Which of the crystals that contain aluminium has the minimum direct gap we want

The task is to find, among 8 crystals that contain aluminium, a crystal with a minimum direct gap of 5.89 eV, to within 0.10 eV, calculating one candidate at a time with r2SCAN+D3(BJ) in the unnamed plane-wave code.

Each candidate's formation energy is already known from earlier calculations, and the table below lists them:

```
candidate      structure  formation energy (eV/atom)
Al3GaIn4O12           R3                      -2.414
ScAlTe3             P3m1                      -0.735
Al3GaIn4Se12          R3                      -0.720
Al3GaIn4S12           R3                      -0.975
YAl3O6                R3                      -3.416
AlAgSeS              R3m                      -0.672
Li3AlGa2Se3S3         Cm                      -1.108
AlGaO3                Cm                      -2.713
```

Earlier results for crystals that contain aluminium show that a higher formation energy mostly goes with a smaller minimum direct gap, and we use that to pick the next candidate.

1. We start with AlAgSeS, and its minimum direct gap comes out as 0.22 eV.
2. The value is too low. The next choice is therefore AlGaO3, which has a lower formation energy of -2.713 eV/atom, and its result is 4.20 eV.
3. We're below the target, so we pick YAl3O6, whose formation energy of -3.416 eV/atom is lower. That gives 5.94 eV.

With that result, close to 5.89 eV, this crystal is the one the search was looking for.